### Target effective electron mass: a search across crystals that contain sulfur

The aim of this search is an effective electron mass of 0.089 mₑ within 0.020 mₑ among 14 crystals that contain sulfur. The effective electron mass of each candidate was calculated individually with PBE+D3 in CP2K. The crystal structures had been relaxed with PBE+D3(BJ) before these calculations. For reference, the candidates and their band gap, known from earlier calculations, are:

```
candidate	structure	band gap (eV)
Ga2In4Se3S3	Cm	1.1
GaInSeS	R3m	0.8
In6Se5S	Cm	0.3
Ga8Te3Se3S2	Cm	0.6
Au2SO4	Fddd	0.9
Bi2Sb2Te2Se3S	Pm	0.5
Sb4S4I3Br	Pm	1.4
Sn4Se7S	Pm	0.4
Na2SO4	Fddd	5.2
Sb4Te3S3	Cm	0.5
Ga3InS4	P3m1	1.2
Ag2SO4	Fddd	1.2
In2SeS	R3m	0.5
SnS2	CdI2 type	1.1
```

I picked the next candidate using a trend seen in earlier results for crystals that contain sulfur, where those with a larger band gap mostly also have a larger effective electron mass.

The first candidate is Sb4Te3S3, whose effective electron mass comes out as 0.227 mₑ. To bring the result down, I turned to In6Se5S, which has a smaller band gap of 0.3 eV. Its result is 0.071 mₑ. With this result, the crystal meets the target value 0.089 mₑ, and no further candidates were needed.